To find which of 9 crystals of three elements reaches an elastic constant C11 of 657 GPa (within 10 GPa), I ran PBEsol in Quantum ESPRESSO 7.5 on one candidate after another.

For each candidate, the volume per atom is known from earlier calculations and is shown below.

| candidate | volume per atom (Å³) |
|---|---|
| YInPd2 (Heusler) | 18.693 |
| AlAgTe2 (P-4m2) | 30.041 |
| AlFe3Si (Pm-3m) | 14.029 |
| Ta2NbN3 (P-6m2) | 10.603 |
| HfIrSb (half-Heusler) | 20.602 |
| V2ReW (Heusler) | 13.828 |
| ScIn3N4 (Pm-3m) | 12.204 |
| TiCoSb (half-Heusler) | 16.401 |
| NaNbSe2 (P6_3/mmc) | 19.957 |

In earlier results for crystals of three elements, the ones with a larger volume per atom mostly had a lower elastic constant C11, which is what I used here.

First I calculated ScIn3N4 and got 299 GPa.

To bring the value up, Ta2NbN3 is chosen for its smaller volume per atom (10.603 Å³). Result: 652 GPa.

That matches 657 GPa, so this is the crystal I was after, found in two runs.